This section looks for a crystal among 14 films with (001) faces that contain tungsten whose surface energy is 2.291 J/m², give or take 0.080 J/m². Candidates are calculated one by one with PET-OMat-S in UPET. From earlier calculations, we have the following values of mean nearest-neighbour distance for the candidates.

\begin{tabular}{lrrr}
\hline
candidate & crystal structure & film & mean nearest-neighbour distance (Å) \\
\hline
WMo2(001) & Fmmm & 6.6 Å & 2.679 \\
TiAlW(001) & Fmm2 & 14.0 Å & 2.670 \\
TaW2Si6(001) & Fmmm & 20.7 Å & 2.610 \\
WSi2(001) & I4/mmm & 11.8 Å & 2.568 \\
W2MoSi4Ge2(001) & C2 & 13.4 Å & 2.524 \\
TaW3Si8(001) & C2/m & 11.9 Å & 2.573 \\
Al12W(001) & Im-3 & 7.6 Å & 2.699 \\
WSiGe(001) & Cmcm & 11.5 Å & 2.585 \\
TaW2(001) & Fmmm & 6.7 Å & 2.745 \\
W2Mo(001) & I4/mmm & 18.9 Å & 2.701 \\
WGe2(001) & I4/mmm & 8.2 Å & 2.682 \\
Nb2W(001) & I4/mmm & 14.6 Å & 2.772 \\
TaW2Mo(001) & C2/c & 6.8 Å & 2.700 \\
CaWO4(001) & I4\_1/a & 8.6 Å & 1.920 \\
\hline
\end{tabular}

Among films with (001) faces that contain tungsten, earlier results indicate that the mean nearest-neighbour distance and the surface energy tend to rise together. This is used to guide the choice. The first candidate is WGe2(001), with a surface energy of 1.323 J/m². With the result below the target, we try Nb2W(001), whose mean nearest-neighbour distance of 2.772 Å is larger. Its result is 2.283 J/m². That settles it: this is the crystal the search set out to find.